# Finding the strain along [11-20] under uniaxial stress that gives Ga4Te2SeS (P3m1) a chosen volume per atom

For Ga4Te2SeS (P3m1), the volume per atom should reach 26.33 Å³, within 0.02 Å³. The strain along [11-20] under uniaxial stress needed is found with PBE+D3(BJ) in GPAW 26.7.0. Calculations are available only at -2.4, -1.6, -0.8 and 0 %.

Starting at 0 %, the value is 26.48 Å³. -0.8 % comes next and gives 26.37 Å³. It was chosen because the value so far is too high and stretching a crystal usually gives it more volume. Continuing in the same direction, a run at -1.6 % gives 26.26 Å³. Between -1.6 % and -0.8 % no further setting exists, although the target of 26.33 Å³ falls between their results. Neither is close enough. -0.8 % comes closest, at 26.37 Å³, and a straight line through both results reaches the target at roughly -1.09 %.